# Search for the share of S replaced by N that sets the mean nearest-neighbour distance of ScS (rock salt)

For ScS (rock salt), the share of S replaced by N is sought at which the mean nearest-neighbour distance equals 2.3237 Å to within 0.0200 Å. Each run uses LDA in SIESTA. The available settings are limited to 0, 25, 50, 75 and 100 %.

The search begins at 25 %, with a result of 2.4779 Å. This lies above the target, and the direction is not yet known. The second run, at 0 %, gives 2.5504 Å. The last two runs, joined by a straight line, point to about 78 %. At 75 %, the nearest available setting, the result is 2.3099 Å. The target value 2.3237 Å is reached within the tolerance, which ends the search.